Finding the biaxial strain in the (001) plane that gives LaIr2 (cubic Laves) the wanted density

I ran PET-OMAD-S in UPET to find the biaxial strain in the (001) plane at which LaIr2 (cubic Laves) reaches a density of 16.031 g/cm³. The tolerance was 0.030 g/cm³. Any run would have to use one of -4.5, -3, -1.5 and 0 %.

The first run, at 0 %, gives 15.472 g/cm³. The current value is too low. The relevant fact here is that stretching a crystal usually lowers its density. Following it, the next setting is -1.5 %. That run gives 15.633 g/cm³. A linear estimate through the last two runs points to about -5.2 %. -4.5 % is the nearest setting available, and it gives 16.048 g/cm³. That is close enough to the target of 16.031 g/cm³, and I stopped there.